We look for the pressure that brings the density of SrTiO3 (cubic perovskite) to 5.36 g/cm³, with a tolerance of 0.01 g/cm³, using r2SCAN calculations in the unnamed code. The set of available settings is limited to 0, 3, 5, 7.5 and 10 GPa.

The first run, at 0 GPa, gives 5.11 g/cm³. Our value is too low. It is known that pressure raises the density, so the search continues with 5 GPa. This gives 5.24 g/cm³. A straight line through the last two runs reaches the target at about 9.6 GPa. The nearest available setting is 10 GPa, which gives 5.36 g/cm³. This result is close enough to the target, so no further runs are needed.